Matching a prescribed maximum gap near the Fermi level within a set of point defects in crystals that contain aluminium

Which of 11 point defects in crystals that contain aluminium has a maximum gap near the Fermi level of 0.72 eV, within 0.06 eV? We calculate maximum gap near the Fermi level for one candidate at a time, at the PBE level with VASP.

The table below lists the distance to the site's neighbours of each candidate, known from earlier calculations.

| candidate | crystal structure | defect | mean distance to neighbours (Å) |
|---|---|---|---|
| Sc2Al2InN5 | R-3m | Zn-doped, cell of 40 atoms | 2.20 |
| AlInP2 | P-4m2 | Ge-doped, cell of 32 atoms | 2.48 |
| AlN | zinc blende | Ge-doped, cell of 54 atoms | 1.90 |
| AlGa2N3 | R3 | Ge-doped, cell of 24 atoms | 1.95 |
| Al5SbAs4 | I-4 | Te-doped, cell of 40 atoms | 2.75 |
| ScAl2GaN4 | Pm | 12.5% O, +1.6% biaxial strain in the (001) plane | 2.03 |
| Ga3AlAs4 | Amm2 | Si-doped, cell of 32 atoms | 2.44 |
| Al2GaN3 | P-3m1 | S-doped, cell of 48 atoms | 2.28 |
| AlP | zinc blende | Ga-doped, cell of 32 atoms | 2.39 |
| AlGa2P3 | P3m1 | Zn-doped, cell of 24 atoms | 2.38 |
| Al2GaInN4 | I-4 | Ge-doped, cell of 32 atoms | 1.93 |

Guided by earlier results for point defects in crystals that contain aluminium, in which a larger distance to the site's neighbours mostly accompanies a smaller maximum gap near the Fermi level, the search picks candidates accordingly. The calculation for Ge-doped Al2GaInN4 comes first and returns 1.70 eV. A larger distance to the site's neighbours is needed, and S-doped Al2GaN3 (2.28 Å) is calculated next, returning 0.73 eV. This crystal is the one sought, and the search ends after two runs.